The formation energy of crystals that contain tantalum and the search for a target value

Which of 12 crystals that contain tantalum has a formation energy of −2.25 eV/atom, within 0.10 eV/atom? To answer this, we run PBEsol calculations in Quantum ESPRESSO, one candidate at a time.

The following table shows the mean nearest-neighbour distance of the candidates, which earlier calculations provide.

```
candidate          mean nearest-neighbour distance (Å)
Ta3B2C (Amm2)                                   1.9585
TaNbP2 (Pmma)                                   2.5146
TaAlGe2O6 (Fm-3m)                               2.0435
Sc2TaNbO8 (C222)                                1.9826
TaNb7 (I4/mmm)                                  2.8272
ZrTaSi2 (P2_1/m)                                2.5356
Ca2LaTaN4 (I-4m2)                               2.2466
TaW7 (Pm-3)                                     2.5982
TaWCO (P3m1)                                    2.0292
TaNbO4 (Cmmm)                                   2.0110
TaVCdO6 (Cm)                                    1.8482
TaCdSbO6 (F-43m)                                2.0448
```

To choose the next candidate, I rely on earlier results for crystals that contain tantalum: those with a larger mean nearest-neighbour distance mostly have a higher formation energy.

1. For the first candidate, TaAlGe2O6, we obtain −2.01 eV/atom.
2. Because the result is too high, we move to a smaller mean nearest-neighbour distance and choose Ta3B2C (1.9585 Å). Its result is −0.38 eV/atom.
3. Against the rule of thumb, Ta3B2C takes us further from the target. The mean nearest-neighbour distance alone does not decide the outcome, and we go on. To bring the result down, we look for a crystal with a smaller mean nearest-neighbour distance. TaVCdO6, at 1.8482 Å, gives −2.31 eV/atom.

The result falls within the tolerance, so this is the crystal the search is after.